To identify which of 13 crystals of three elements has a minimum direct gap of 1.7 eV within 0.2 eV, we compute the minimum direct gap of individual candidates sequentially with PBEsol+D3(BJ) in Quantum ESPRESSO. The geometries used here were obtained from an earlier relaxation with r2SCAN.

The candidates and their known mean atomic mass are listed as follows.

```
candidate,structure,mean atomic mass (u)
Ga2AsP,P-4m2,61.3
Zn4SeS3,P-43m,54.6
CaPbO3,I4/mcm,59.1
Ga4CO4,Cmc2_1,39.4
Cd2TeSe,P-4m2,107.8
Si2N2O,Cmc2_1,20.0
Al4CO4,Cmc2_1,20.4
MgCdTe2,R3m,98.0
CaSO4,Cmcm,22.7
Al3SbAs2,P3m1,58.8
Ba2SnO4,I4/mmm,65.3
MgGeAs2,I-42d,61.7
MgZn5Se6,Pmm2,68.8
```

As earlier results for crystals of three elements show, candidates whose mean atomic mass is higher usually have a minimum direct gap that is smaller. The search is steered by this trend.

1. We begin with MgZn5Se6, for which the minimum direct gap comes out as 1.3 eV.
2. This result is too low, so a crystal with a lower mean atomic mass is chosen next: MgGeAs2, with a mean atomic mass of 61.7 u. It gives 0.7 eV.
3. Contrary to the rule of thumb, MgGeAs2 moved the result away from the target. Evidently the mean atomic mass does not account for everything, and the search goes on. With the result too low, Zn4SeS3 is selected for its lower mean atomic mass (54.6 u). Its calculated value is 1.7 eV.

This identifies the crystal sought, and no further candidates need to be examined.